The aim is to find the strain along [010] under uniaxial stress at which the volume per atom of TaInGe2Te8 (Cm) reaches 28.08 Å³, to within 0.01 Å³. This is determined from calculations with PBE+D3(BJ) in GPAW. The settings open to calculation are limited to -0.75, 0, +0.75 and +1.5 %.

The search begins at 0 %, which gives 28.18 Å³. At this stage the result is too high. It is known that stretching a crystal usually gives it more volume, so the search moved to -0.75 %, which gave 28.08 Å³. As this is within the tolerance around the target, the search ends.